Screening crystals of three elements for a set mean nearest-neighbour distance

Which of 13 crystals of three elements has a mean nearest-neighbour distance of 2.00 Å, within 0.04 Å? We calculate the mean nearest-neighbour distance with PBEsol in VASP 6.6.1, one candidate at a time. The mean atomic mass of the candidates is already available and is listed here.

```
candidate,mean atomic mass (u)
AlNiCu (Pmmm),49.7
MnCoGe (P6_3/mmc),62.2
Zr2VB6 (R-3m),33.1
AlIn7O12 (P1),51.1
Cd2SeS (Pmn2_1),84.0
Ta2AlC3 (Cmcm),70.8
VRuSb (half-Heusler),91.3
NiMoGe4 (R-3m),74.2
CsRbO (half-Heusler),78.1
MoSnSe4 (I-4),88.4
ScTaPb2 (Amm2),160.1
CrMoO6 (Pmm2),30.5
ZrTiSi2 (P2/m),48.8
```

When choosing among crystals of three elements, it helps that a higher mean atomic mass has mostly gone with a larger mean nearest-neighbour distance in earlier results for such crystals. We let this guide the search.

We begin with CsRbO, which gives 2.99 Å. The value lies above the target, so we turn to CrMoO6, whose mean atomic mass of 30.5 u is lower. It comes out at 1.72 Å. A straight line through the last two results puts the target at a mean atomic mass of about 41.0 u. Of the candidates left, ZrTiSi2 comes nearest (48.8 u), and it gives 2.62 Å. Joining the last two results with a straight line points to a mean atomic mass of about 36.2 u. Among the remaining crystals, Zr2VB6 is closest with 33.1 u. It yields 1.99 Å. This is the crystal that meets the target, found after four runs.